Which share of Cl replaced by Br gives VCrCl6 (single layer) a lattice parameter a of 6.155 Å, within 0.020 Å? Runs with PBEsol in VASP are used to find it. Runs are available only at 0, 50, 83.3 and 100 %.

The search starts at 0 %. The result is 5.982 Å. The starting setting was the most extreme one available. Its value fell short of the target. Settings on the far side do not exist, so the search moved the other way. With 83.3 %, the value is 6.248 Å. The last two runs, joined by a straight line, point to about 54 %. The next run is at 50 %, the nearest setting. It gives 6.153 Å. The target of 6.155 Å is reached within the tolerance. The search ends here after three runs.